**A target elastic constant C33 among crystals of space group R-3m**

Using UPET and PET-OMat-S, the elastic constant C33 of 11 crystals of space group R-3m is calculated one candidate at a time until a value of 279.30 GPa within 10.00 GPa is found. Earlier calculations give the mean nearest-neighbour distance of every candidate, as listed in the following table.

```
candidate   mean nearest-neighbour distance (Å)
ZrSn3Se8                                  2.739
LiTaN2                                    1.933
CoCuW4                                    2.428
Ni2Cu5                                    2.515
Al5P2N3                                   2.184
Na4HgSb2                                  3.002
SrZrN2                                    2.377
GaTlCo4Re2                                2.479
LaMg2Pd9                                  2.758
Li4InAuPb2                                2.842
TiNbCo4                                   2.475
```

A trend is known from earlier results for crystals of space group R-3m: a larger mean nearest-neighbour distance mostly goes with a lower elastic constant C33. It is applied here to guide the choice.

A value of 350.01 GPa is calculated for the first candidate, TiNbCo4. As the last value lies above the target, ZrSn3Se8, with a larger mean nearest-neighbour distance of 2.739 Å, follows. It yields 63.56 GPa. A linear estimate from the last two results places the target at a mean nearest-neighbour distance near 2.540 Å. The closest remaining candidate is Ni2Cu5, at 2.515 Å, which yields 285.69 GPa. This crystal is therefore the one sought, and the search ends after three runs.